To find which of 12 crystals that contain lead has a minimum direct gap of 1.46 eV within 0.10 eV, we run PBEsol calculations in VASP 6.6.1, one candidate at a time. Earlier calculations give the volume per atom of each candidate, as listed below.

| candidate | structure | volume per atom (Å³) |
|---|---|---|
| Pb3Te2Se | I4/mmm | 31.796 |
| CsPbBr3 | I4/mcm | 39.217 |
| ZrHf2Pb3O9 | Amm2 | 14.196 |
| Zr2ZnPbS6 | Pmm2 | 26.132 |
| LuNbPb2O6 | Fm-3m | 13.946 |
| CdPb3Se3S | R3m | 26.117 |
| LuPb2SbO6 | P4/mmm | 14.184 |
| ZrHfPb2O6 | Fm-3m | 14.038 |
| CdPbS2 | Pmn2_1 | 23.621 |
| Pb2TeS | R3m | 37.835 |
| HfAl2PbO6 | I-42m | 10.259 |
| CdPb3Se4 | C2/m | 26.849 |

Among crystals that contain lead, earlier results indicate that the volume per atom and the minimum direct gap tend to move in opposite directions. This is used to guide the choice.

First up is ZrHfPb2O6, which gives 2.37 eV. Too high, so a larger volume per atom is called for. The next choice is CdPbS2, at 23.621 Å³, and it yields 1.44 eV. So this crystal is the one sought, found in two runs.